Which of 10 crystals of space group Amm2 has a formation energy of -0.394 eV/atom, within 0.009 eV/atom? I calculate the formation energy with MS-PBEl in VASP, one candidate at a time. I already have the mean atomic mass for every candidate, as listed here.

| candidate | mean atomic mass (u) |
|---|---|
| W2Si3Ge | 87 |
| In4Sb3As | 112 |
| TiNbAl4 | 41 |
| Mo2Si3Ge | 58 |
| Ta2Si3Ge | 86 |
| Al4Sb3As | 69 |
| Zr5HfAl2N2 | 72 |
| Ga4Sb3As | 90 |
| TiTaAl4 | 56 |
| V2Si3Ge | 43 |

In earlier results for crystals of space group Amm2, the formation energy mostly rises with the mean atomic mass, so a higher mean atomic mass points to a higher formation energy. I picked candidates on that basis.

V2Si3Ge comes first, and its formation energy is -0.298 eV/atom. To bring the value down, I pick TiNbAl4, with a lower mean atomic mass (41 u), and get -0.397 eV/atom. So this crystal is the one I was looking for, found after two runs.